## Finding a crystal with the right change in volume per atom among oxygen-doped crystals

Our goal is to find, among 11 oxygen-doped crystals, a crystal with a change in volume per atom of -0.257 %, to within 0.060 %. The change in volume per atom is calculated with PBE in the unnamed plane-wave code, one candidate at a time. Each candidate's distance to the site's neighbours is already known from earlier calculations, and the table collects them:

```
candidate   crystal structure                     defect  mean distance to neighbours (Å)
HfTi2N3                  P2/m  O-doped, cell of 24 atoms                           2.2498
Al2Ga3InN6                 Cm  O-doped, cell of 36 atoms                           2.0175
AlN                  wurtzite  O-doped, cell of 48 atoms                           1.9708
TaNbN2                   Imm2  O-doped, cell of 32 atoms                           2.2576
YSc4InN6                   C2  O-doped, cell of 36 atoms                           2.3632
Zr3CN                     R3c  O-doped, cell of 30 atoms                           2.3251
Mn2NF                    R-3m  O-doped, cell of 28 atoms                           2.2696
TaNbCN                   Pmm2  O-doped, cell of 32 atoms                           2.2803
Sc3GaN4                  R-3m  O-doped, cell of 32 atoms                           2.2709
ZrB2                   P6/mmm  O-doped, cell of 24 atoms                           2.0426
Sr6GaN5              P6_3/mcm  O-doped, cell of 24 atoms                           1.9687
```

To choose the next candidate, we lean on earlier results for oxygen-doped crystals, which show that those with a larger distance to the site's neighbours mostly have a smaller change in volume per atom.

We start with O-doped Sc3GaN4, and its change in volume per atom comes out as -0.043 %. The result exceeds the target. The next choice, O-doped Zr3CN, has a larger distance to the site's neighbours of 2.3251 Å and gives -0.551 %. A straight line through the two latest results crosses the target at a distance to the site's neighbours of about 2.2937 Å. So we pick O-doped TaNbCN, with 2.2803 Å, and get -0.268 %. So this crystal is the one we wanted, and we are done.